This section identifies which of 13 crystals that contain niobium has a formation energy of −0.8196 eV/atom, within 0.0500 eV/atom. We calculated candidates one by one with PET-OMat-S in UPET.

The candidates and their mean nearest-neighbour distance, taken from earlier calculations, are given below.

| candidate | structure | mean nearest-neighbour distance (Å) |
|---|---|---|
| Hf3Nb3C2N4 | Cm | 2.231 |
| Ta4NbN5 | P-6m2 | 2.235 |
| TaNb7C2N2 | Pm | 2.186 |
| Nb2CN | Fd-3m | 2.217 |
| NbCd3 | Cu3Au type | 3.052 |
| HfTiNbN3 | I4mm | 2.155 |
| ZrNb3Si4 | Pmm2 | 2.621 |
| HfNb2Mo3N6 | P-62m | 2.203 |
| NbMo | P2/m | 2.723 |
| NbNiSi2 | I-4m2 | 2.518 |
| NbMoSi | P-62m | 2.576 |
| HfNbSiC | R3m | 2.360 |
| ZrNbC2 | P4/mmm | 2.293 |

Among crystals that contain niobium, a larger mean nearest-neighbour distance mostly goes with a higher formation energy, according to earlier results. This trend guided the search. The first calculation, for NbMoSi, gives −0.5348 eV/atom. The result exceeds the target. HfNbSiC, with its smaller mean nearest-neighbour distance of 2.360 Å, gives −0.5827 eV/atom. To lower the result, we chose Nb2CN, whose mean nearest-neighbour distance is smaller (2.217 Å). This gives −0.7803 eV/atom. This is the crystal that was sought.